This part asks at which pressure the change in volume per atom of KNaO (half-Heusler) comes to -9.59 %, with a tolerance of 0.70 %. To answer this, calculations were run with PBEsol in GPAW 26.7.0. No settings other than 5, 10, 15 and 20 GPa can be used in the calculations.

The value at 15 GPa, the first setting tried, is -21.11 %. So far the value is too low, and one run cannot tell which way to go. The second run, at 20 GPa, gives -24.78 %.

Because the last step was in the wrong direction, 10 GPa, on the opposite side, is tried next. It gives -16.44 %. A linear estimate from the last two runs gives about 1.8 GPa. The next run is therefore made at 5 GPa, the nearest available setting, and gives -10.04 %. Since this lies within the tolerance, no further runs are needed.